The aim was to find the thickness of a hydrogen-capped film with (0001) faces that brings the band gap of Ge (P6_3/mmc) to 0.76 eV, within 0.03 eV. The calculations used HSE03 in VASP. The geometries come from an earlier relaxation with r2SCAN. No setting other than 6.6, 9.9, 13.2 and 16.5 Å is accessible to the calculations.

We started at 16.5 Å and obtained 0.53 eV.
Starting at the limit of the range, the first run gave too low a value. The remaining settings all lie on one side of it. Of these, 13.2 Å comes next. Its run gives 0.62 eV.
The direction was right, but the step too small. We therefore continued to 9.9 Å and obtained 0.77 eV.
This lies within the tolerance of the target value. No further runs are needed.